# Finding the biaxial strain in the (001) plane that gives Al (fcc) the wanted mean nearest-neighbour distance

I want to know at which biaxial strain in the (001) plane the mean nearest-neighbour distance of Al (fcc) comes to 2.8606 Å, within 0.0010 Å. To find out, I run PBE calculations in CP2K 2026.2. For this question, I am limited to -1, 0, +1 and +2 %.

I begin at 0 %, which gives 2.8518 Å. My result is too low at this point. Since stretching a crystal usually moves its atoms apart, the next setting should be +1 %. It gives 2.8607 Å. That is close enough to the target of 2.8606 Å, and I stop after two runs. To hit 2.8606 Å exactly, interpolation between the runs points to about +0.99 %.